Target for this series: a lattice parameter a of 4.65 Å for Li6AlIn5 (P3m1), within 0.01 Å, by adjusting the pressure. Calculations are done with PET-OMAD-S in UPET. Calculations could be carried out only at the following settings: 0, 2.5, 5 and 10 GPa.

Starting at 0 GPa, the calculation yielded 4.73 Å. The present result is too high, and because pressure usually shortens the lattice parameters, the appropriate side of the range is clear. The next run, at 5 GPa, returned 4.57 Å. A linear estimate from the last two results places the target near 2.5 GPa. The run at 2.5 GPa, the closest setting available, gave 4.64 Å. This result falls within the accepted tolerance around the target of 4.65 Å. No further setting was tested.